Calculations with PBE in VASP are used to find a suitable strain along [001] under uniaxial stress for Mn2Al6Cu3Re (C2/m). The target is a maximum atomic spin moment of 2.59 μB. The tolerance is 0.01 μB. The available settings are limited to 0, +1.5, +3 and +4.5 %.

A first calculation is made at 0 %. It returns 2.40 μB. The first run used the setting at one end of the range, and its value is too low. Only settings on one side of it remain. The next run uses +3 %. It gives 2.55 μB. The linear estimate through the two latest points is +3.8 %. Rounded to an available setting, this is +4.5 %. The calculation there gives 2.59 μB. This meets the tolerance. The workflow ends the search.

Each run of the workflow has one row in the table below. The rows keep the order of the runs.

<table>
<tr><th>strain (%)</th><th>max. spin moment of an atom (μB)</th></tr>
<tr><td>0</td><td>2.40</td></tr>
<tr><td>3</td><td>2.55</td></tr>
<tr><td>4.5</td><td>2.59</td></tr>
</table>